Which of 14 crystals of two elements has a density of 3.1 g/cm³, within 0.2 g/cm³? We calculate the density with SevenNet-l3i5+D3(BJ) in SevenNet, one candidate at a time. The following table lists the candidates together with their known mean atomic mass.

\begin{tabular}{lrr}
\hline
candidate & structure & mean atomic mass (u) \\
\hline
SiSe2 & C222\_1 & 62 \\
ZnF2 & P4\_2/mnm & 34 \\
InSe & C2/m & 97 \\
Bi8Te9 & R-3m & 166 \\
YI3 & R-3 & 117 \\
Sb2S3 & Pnma & 68 \\
HfSe2 & CdI2 type & 112 \\
InP & zinc blende & 73 \\
Nb2O5 & I4/mmm & 38 \\
Li3Bi & I4/mmm & 57 \\
SiI3 & C2/m & 102 \\
CO2 & P3\_121 & 15 \\
MgTe & zinc blende & 76 \\
ZnS & zinc blende & 49 \\
\hline
\end{tabular}

For crystals of two elements, earlier results suggest that the density is mostly higher where the mean atomic mass is higher. We use this as a guide. The search begins with InSe, for which the density is 6.1 g/cm³. The value is too high. CO2, whose mean atomic mass is lower at 15 u, comes next and gives 3.2 g/cm³. That is within the tolerance, so the search ends with this crystal.